Finding the biaxial strain in the (0001) plane at which WSe2 (P6_3/mmc) attains a chosen volume per atom

This section concerns the biaxial strain in the (0001) plane needed for the volume per atom of WSe2 (P6_3/mmc) to reach 19.32 Å³, within a tolerance of 0.07 Å³. I ran GFN1-xTB calculations in tblite at successive settings. Calculations can be carried out only at the following settings: -2, -1, 0, +1 and +2 %.

The initial calculation at 0 % resulted in 18.85 Å³.

Given that stretching a crystal usually gives it more volume, and that the value so far was too low, the appropriate next setting was +1 %. At this setting I found 19.17 Å³.

The value moved toward the target without reaching it. I therefore continued to +2 % and obtained 19.50 Å³.

Neither +1 % nor +2 % brought the result within the tolerance, although these adjacent settings bracket the target of 19.32 Å³. The best of the two is +1 %, at 19.17 Å³. By linear interpolation, the target would be met at approximately +1.5 %.